In this part I wanted to find out at which biaxial strain in its plane the work function of FeI2 (single layer) reaches 4.964 eV, within 0.009 eV. To answer this I ran calculations with PBE in Quantum ESPRESSO. My calculations are limited to the settings 0, +0.5, +1 and +2 %.

At 0 %, where I began, the value came out as 4.892 eV.

Since I had started at one end of the range and the result was too low, I could only move in one direction. I chose +1 % next, and it gave 4.939 eV.

A linear estimate from the last two runs put the target at about +1.53 %. I could not use that value exactly, so I ran +2 % instead and obtained 4.983 eV.

So the search ended here. The settings +1 % and +2 % are next to each other, and their results bracket 4.964 eV without either being close enough. I report +2 % as the closest, with 4.983 eV. Drawing a straight line between the two results, I estimate that the target would be reached at about +1.57 %.

The table below lists all of my runs in the order I made them.

```
strain (%)  work function (eV)
0                        4.892
1                        4.939
2                        4.983
```